Using the unnamed code with PBE, we vary the biaxial strain in its plane for Re2WMo2S10 (single layer) until its mean nearest-neighbour distance comes to 2.399 Å, within 0.001 Å. Calculations can be done at 0, +1.2, +2.4 and +3.6 % only, which sets the resolution of the answer.

Starting from +2.4 %, the calculation returns 2.406 Å. So far the result is too high. It is known that stretching a crystal usually moves its atoms apart. This points to +1.2 % as the next setting, which yields 2.399 Å. With this, the target is met and the search is complete.